The question addressed here is which of 10 crystals of space group P-43m that contain sulfur has a formation energy of -1.01 eV/atom, within 0.03 eV/atom. The formation energy is calculated with SevenNet-l3i5 in SevenNet 0.13.0 for one candidate at a time.

Earlier calculations have already provided the mean nearest-neighbour distance for every candidate, and these values are collected below.

| candidate | mean nearest-neighbour distance (Å) |
|---|---|
| NbCu3S4 | 2.343 |
| FeCu3S4 | 2.192 |
| Na3TaS4 | 2.497 |
| Rb4MoS4 | 2.797 |
| Zn4Te3S | 2.520 |
| Na3NbS4 | 2.501 |
| Na3AsS4 | 2.438 |
| Zr3HfS8 | 2.580 |
| MnCoS | 2.270 |
| Zn4Se3S | 2.421 |

Among crystals of space group P-43m that contain sulfur, a larger mean nearest-neighbour distance has mostly gone together with a lower formation energy in earlier results, which provides a guide for the search.

Starting with Zn4Te3S, the calculation gives a formation energy of -0.52 eV/atom. Because the value exceeds the target, Rb4MoS4 is tried next, since its mean nearest-neighbour distance of 2.797 Å is larger. It returns -0.99 eV/atom. This crystal thus meets the target of -1.01 eV/atom, which concludes the search.